Calculations with r2SCAN in VASP are used to find the pressure that gives Al2PN (P3m1) a minimum optical phonon frequency of 71.9 cm⁻¹, with a tolerance of 2.0 cm⁻¹. Runs are available at 0, 5, 10, 15 and 20 GPa and at no intermediate or further settings.

At 0 GPa, the first calculation gives 88.5 cm⁻¹. With the first run at the edge of the range giving too high a value, the search could only move in one direction. 5 GPa was therefore used next and gave 80.8 cm⁻¹. Drawing a straight line through the last two points puts the target near 10.8 GPa. The run at 10 GPa, the nearest available setting, gives 72.2 cm⁻¹. This is within the tolerance, so the search ends after three runs.